I looked for a crystal among 10 crystals of space group P3m1 whose maximum zone-centre phonon frequency without LO shift is 417.19 cm⁻¹ to within 20.00 cm⁻¹, computing one at a time with SevenNet-l3i5 in SevenNet 0.13.0. Each candidate's bulk modulus, from earlier calculations:

| candidate | bulk modulus (GPa) |
|---|---|
| TiNbAl2Co8 | 185.78 |
| ZnCd5Se3S3 | 49.79 |
| TaNbC | 235.60 |
| Si5Ge7 | 69.37 |
| Ti2NbP2C | 162.54 |
| HgPbTe2 | 24.59 |
| Hg4SeS3 | 46.79 |
| Zn2TeSe | 49.71 |
| AlGa2As3 | 61.39 |
| Ti3Nb3Si2C4 | 192.24 |

Going by past results for crystals of space group P3m1, those with a higher bulk modulus mostly show a higher maximum zone-centre phonon frequency without LO shift, and the candidate is chosen accordingly.

I started with ZnCd5Se3S3. Its maximum zone-centre phonon frequency without LO shift comes out as 265.72 cm⁻¹.

Too low. A higher bulk modulus should help, so the next candidate is Si5Ge7, with a bulk modulus of 69.37 GPa. It gives 418.28 cm⁻¹.

This crystal fits, so the search stops.